The aim is to find, among 8 crystals of space group C2/m, a crystal whose Fermi velocity is 2.4 ×10⁵ m/s within 0.2 ×10⁵ m/s. Each candidate is calculated in turn with LDA in Quantum ESPRESSO 7.5.

Each candidate comes with a known mean atomic mass:

```
candidate,mean atomic mass (u)
CdNiPt2,140.3
NiRu,79.9
Se,79.0
MnFe3,55.6
ZnAg3,97.2
AuSe,138.0
NiCu,61.1
CoSi,43.5
```

Earlier results for crystals of space group C2/m link mean atomic mass and Fermi velocity: where the mean atomic mass is higher, the Fermi velocity is mostly higher. This rule guides the search.

MnFe3 comes first. Its Fermi velocity is 3.0 ×10⁵ m/s. Since the value is too high, CoSi follows, with its lower mean atomic mass of 43.5 u. The result is 2.4 ×10⁵ m/s. Its result matches the target of 2.4 ×10⁵ m/s within the tolerance, and the search stops after two runs.